Choosing one of the crystals that contain tantalum by its mean nearest-neighbour distance

My aim was to find a crystal among 15 crystals that contain tantalum with a mean nearest-neighbour distance of 2.57 Å, allowing a deviation of 0.03 Å. Each candidate was calculated separately with PET-OMAD-S in UPET. The table below lists the mean atomic mass of each candidate, which was already known.

| candidate | structure | mean atomic mass (u) |
|---|---|---|
| TaNb2V3N6 | Amm2 | 50 |
| Ti2TaNbV2N6 | C2 | 46 |
| TiTa2NbGe4 | I-4m2 | 99 |
| TaNb3As2P2 | Pmm2 | 84 |
| TaPd | P4/mmm | 144 |
| Ta3WO8 | C2/m | 71 |
| Zr2TaC3 | I4/mmm | 67 |
| TiTaN | P31m | 81 |
| HfTaC2 | P-6m2 | 96 |
| TaRu3C4 | Cmmm | 67 |
| TaNb3As2N2 | Cm | 80 |
| TaMoSi3Ge | Amm2 | 72 |
| TaWGe4 | Cmmm | 109 |
| TaCuTe3 | Amm2 | 125 |
| TaNbAl10 | R-3 | 45 |

Earlier results for crystals that contain tantalum show that those with a higher mean atomic mass mostly have a larger mean nearest-neighbour distance. I used this to guide my choice. I began the search with Zr2TaC3 and obtained 2.25 Å. This was too low, so I chose a crystal with a higher mean atomic mass next: TiTa2NbGe4, whose mean atomic mass is 99 u. It gave 2.58 Å. This crystal is the one I was looking for, so the search ended there.